For Ti3Al5 (Pmmm), the question is which biaxial strain in the (001) plane yields a mean nearest-neighbour distance of 2.7720 Å within 0.0010 Å. Calculations with PBE, carried out in VASP 6.6.1, provide the answer. Calculations are available only at the following settings: -1.5, 0, +1.5 and +3 %.

Starting at 0 %, the result is 2.7634 Å. The current value is too low, and the physics offers a clear guide here: stretching a crystal usually moves its atoms apart. Following this, the search turns to +3 %, where the value is 2.7795 Å.

A straight line through the last two runs reaches the target at about +1.6 %. The nearest available setting is +1.5 %, which gives 2.7718 Å. That result is close enough to the target, so no further runs are needed. In total the search took three runs.